Tuning the mean nearest-neighbour distance of Li4MgZnSiGeO8 (Pm) by pressure

This study addressed the pressure required for a mean nearest-neighbour distance of 1.762 Å in Li4MgZnSiGeO8 (Pm), within 0.001 Å. The mean nearest-neighbour distance was calculated with r2SCAN+D3(BJ) using the unnamed code. Only the settings 0, 1.5, 3, 4.5 and 6 GPa were available for the calculations.

A first calculation was performed at 0 GPa and yielded 1.784 Å. The next step followed from the fact that pressure usually brings the atoms closer together. Given that the value so far was too high, 3 GPa was evaluated and produced 1.773 Å.

A straight line through the last two runs reached the target at about 6.0 GPa. The nearest available setting, 6 GPa, gave 1.762 Å. With this value within the tolerance, the search ended.